Among 12 single layers, the search looks for an electron affinity of 4.945 eV, allowing 0.100 eV. Each candidate is calculated separately with HSE06 in Quantum ESPRESSO. All calculations start from structures relaxed earlier with PBE.

The table lists the band gap of every candidate, taken from earlier calculations.

| candidate | band gap (eV) |
|---|---|
| MnCl2 | 4.655 |
| ZrPtS4 | 1.635 |
| MgCdCl4 | 5.382 |
| BN | 5.641 |
| Mg2Br3Cl | 5.949 |
| MgHgCl4 | 3.709 |
| MnI2 | 3.460 |
| H3ClO | 7.184 |
| Hg2Br3Cl | 3.974 |
| B2PN | 2.807 |
| MgI2 | 4.852 |
| CrPO4 | 4.255 |

The choice of the next candidate follows a trend from earlier results for single layers: where the band gap is larger, the electron affinity is mostly smaller.

Run 1: MnI2, with an electron affinity of 3.336 eV. Since the value is below the target, the search moves to a smaller band gap. ZrPtS4, at 1.635 eV, yields 5.001 eV. This crystal is the one sought, and the search stops after two runs.